## A screen of crystals that contain zinc for a desired minimum direct gap

The aim is to identify, among 9 crystals that contain zinc, one with a minimum direct gap of 2.39 eV within 0.07 eV, and to this end the candidates are calculated one at a time with HSE06@PBE in GPAW 26.7.0. The crystal structures used in these calculations had previously been relaxed with PBEsol.

The search can draw on the mean atomic mass, known for every candidate and set out in the table below.

| candidate | structure | mean atomic mass (u) |
|---|---|---|
| MgZn2Cd3S6 | P3m1 | 57 |
| ZnBeGeSnP4 | I-4 | 49 |
| MgZnCdO3 | Imm2 | 42 |
| MgZnS2 | P-4m2 | 38 |
| MgZn2SnO4 | Pm | 42 |
| ZnIn2Te2Se2 | C2 | 101 |
| ZnTeH4N2 | P2_1 | 28 |
| ZnCdSn2O6 | R3 | 51 |
| Zn3HgSe4 | Cm | 89 |

Among crystals that contain zinc, a higher mean atomic mass has mostly gone together with a smaller minimum direct gap in earlier results, which provides a guide for the search. The search opens with ZnIn2Te2Se2, for which the minimum direct gap comes to 1.30 eV. The result is too low, so a candidate with a lower mean atomic mass is needed, and MgZn2Cd3S6, at 57 u, gives 2.44 eV. This crystal thus meets the target of 2.39 eV, which concludes the search.